The search covers 14 crystals that contain gallium for a formation energy of -0.572 eV/atom, within 0.070 eV/atom. Each candidate is run separately with LDA in SIESTA. Earlier calculations already provide the mean nearest-neighbour distances of the candidates, shown here:

| candidate | structure | mean nearest-neighbour distance (Å) |
|---|---|---|
| NaGaTeSe | P-6m2 | 2.624 |
| GaAuSe2 | P-6m2 | 2.528 |
| GaIn2As2N | Imm2 | 2.245 |
| SrGa2Ir3 | P6/mmm | 2.634 |
| ScGaN2 | P-4m2 | 1.994 |
| Na3Ga2In3N6 | P-6 | 2.020 |
| GaAs | zinc blende | 2.441 |
| Al2Ga2InSb5 | Cm | 2.658 |
| GaIn6P7 | R3 | 2.470 |
| Al3GaPb2O8 | P1 | 1.844 |
| GaIn3Te2Se2 | Cm | 2.635 |
| AlGa4Sb2As2P | Cm | 2.444 |
| Al5Ga2Sb2As5 | R3m | 2.475 |
| GaAuTe2 | P-6m2 | 2.709 |

Among crystals that contain gallium, those whose mean nearest-neighbour distance is larger have mostly shown a higher formation energy in earlier results. The search uses this as a guide.

First candidate: Na3Ga2In3N6, with a formation energy of -0.184 eV/atom. To come down, the next choice is Al3GaPb2O8, whose mean nearest-neighbour distance of 1.844 Å is smaller. It gives -2.541 eV/atom. Linear estimate: a mean nearest-neighbour distance of about 1.991 Å. Nearest remaining candidate ScGaN2 (1.994 Å), result -1.493 eV/atom. Search closed without a match. The results so far and the search rule place the wanted crystal at a mean nearest-neighbour distance between 1.994 Å and 2.020 Å, but none of the untried candidates falls in that range. The closest result was that of Na3Ga2In3N6, at -0.184 eV/atom.